The aim was to find the pressure that brings the minimum optical phonon frequency of Pd2Si (P-62m) to 53.33 cm⁻¹, within 0.50 cm⁻¹. I calculated it with PBEsol in the unnamed plane-wave code. Calculations are possible at 0, 2.5, 5 and 7.5 GPa only, and at no other setting.

The first run, at 0 GPa, gives 49.20 cm⁻¹.

At the extreme setting used first, the result was too low. I therefore turned to the remaining side and ran 2.5 GPa, which gives 53.08 cm⁻¹. This is within the tolerance, so I ended the search here.